At which biaxial strain in the (001) plane does the density of Ba2NbInO6 (P4/mmm) reach 6.39 g/cm³, within 0.01 g/cm³? Calculations with SevenNet-l3i5 in SevenNet 0.13.0 answer this. The search is limited to the settings 0, +1, +2 and +3 %, since runs are possible there and nowhere else.

The first setting is +3 %, and it gives 6.15 g/cm³.
So far the result is too low. It is known that stretching a crystal usually lowers its density. This points to +1 % as the next setting, which gives 6.31 g/cm³.
By a linear estimate from the last two runs, the target lies at about 0.0 %. The next run uses the nearest setting, 0 %, and gives 6.39 g/cm³.
This is within the tolerance. The search is complete.

The runs above are gathered in one table, in the order of calculation.

```
strain (%)  density (g/cm³)
3                      6.15
1                      6.31
0                      6.39
```